Using UPET 0.3.1 with PET-MAD-S 1.6, we vary the strain along [1-100] under uniaxial stress for NaSn2As2 (R-3m) until its uniaxial stress comes to 0.315 GPa, within 0.090 GPa. Only the settings -1.5, -0.75, +0.75 and +1.5 % can be computed, and the search is restricted to them.

A first run at -1.5 % yields -1.180 GPa. Setting +0.75 % is tried next and gives 0.334 GPa. The choice follows from the last result being too low, since more stretching needs more tensile stress. That meets the target of 0.315 GPa within the tolerance. The search ends after two runs.